## Biaxial strain in the (100) plane as a control on the minimum direct gap of Y2ScInN4 (C2/m)

For Y2ScInN4 (C2/m), the question is which biaxial strain in the (100) plane yields a minimum direct gap of 1.777 eV within 0.005 eV. Calculations with r2SCAN+rVV10, carried out in VASP, provide the answer. Structural relaxation had been carried out beforehand with PBE, and these structures were used without change. Calculations are available only at the following settings: -1, 0, +1 and +2 %.

A first calculation at 0 % gives a value of 1.820 eV. The value is too high, but with only one point the direction is unclear. A run at −1 % gives 1.780 eV. That result is close enough to the target, so no further runs are needed. In total the search took two runs.